## A search over crystals of space group P3m1 for a given mean nearest-neighbour distance

Which of the 11 crystals of space group P3m1 reaches a mean nearest-neighbour distance of 2.72 Å, within 0.01 Å? The candidates are calculated in turn with MS2, using GPAW.

For all candidates, the mean atomic mass is known in advance:

| candidate | mean atomic mass (u) |
|---|---|
| AlSiP | 29 |
| BaGaGeH | 70 |
| Ga3AsP2 | 58 |
| Al3AsP2 | 36 |
| Ga6SbAs5 | 76 |
| GaInAs2 | 84 |
| AlGeP | 44 |
| Ga2SbAs | 84 |
| Al2InAsP2 | 51 |
| ZnCdHgTe3 | 127 |
| In3AsP2 | 80 |

In earlier results for crystals of space group P3m1, the mean atomic mass and the mean nearest-neighbour distance mostly rise together: a higher mean atomic mass goes with a larger mean nearest-neighbour distance. This is used to select the next candidate.

1. The calculation for AlGeP, the first candidate, yields 2.38 Å.
2. This is too low, so a crystal with a higher mean atomic mass is chosen next: ZnCdHgTe3, with a mean atomic mass of 127 u. It gives 2.72 Å.

With this value the target of 2.72 Å is met within the tolerance, and this crystal is taken as the one sought.